### Selecting among films that contain rhodium by their density of states near the Fermi level

Using PBE in CP2K 2026.2, we went through 10 films that contain rhodium one candidate at a time, looking for one with a density of states near the Fermi level of 0.528 states/eV per atom, within 0.050 states/eV per atom.

Each candidate's mean nearest-neighbour distance is already available from earlier calculations, and we list these values here.

\begin{tabular}{lrrr}
\hline
candidate & crystal structure & film & mean nearest-neighbour distance (Å) \\
\hline
TiRh2W(110) & P4/mmm & 9.8 Å & 2.63 \\
RhRu(11-20) & R-3m & 4.0 Å & 2.54 \\
TiAlCoRh(110) & P4mm & 6.4 Å & 2.50 \\
RhO2(001) & rutile & 7.8 Å & 1.93 \\
CuRh(111) & – & 9 Å, Cu at the surface & 2.63 \\
PtRh(111) & – & 9 Å, Pt at the surface & 2.68 \\
CoRhMo2(101) & – & 8 Å, Rh at the surface & 2.57 \\
RhSi(010) & P2\_1/c & 6.9 Å & 2.39 \\
NiRhRu2(100) & – & 8 Å, Rh at the surface & 2.57 \\
Al4CuRh(101) & – & 8 Å, Rh at the surface & 2.46 \\
\hline
\end{tabular}

We are guided by earlier results for films that contain rhodium, in which a larger mean nearest-neighbour distance mostly came with a higher density of states near the Fermi level. The search starts with Al4CuRh(101), which gives 0.423 states/eV per atom. Being below the target, this calls for a candidate with a larger mean nearest-neighbour distance. TiAlCoRh(110), at 2.50 Å, gives 0.544 states/eV per atom. The result falls within the tolerance, so this is the crystal the search was after.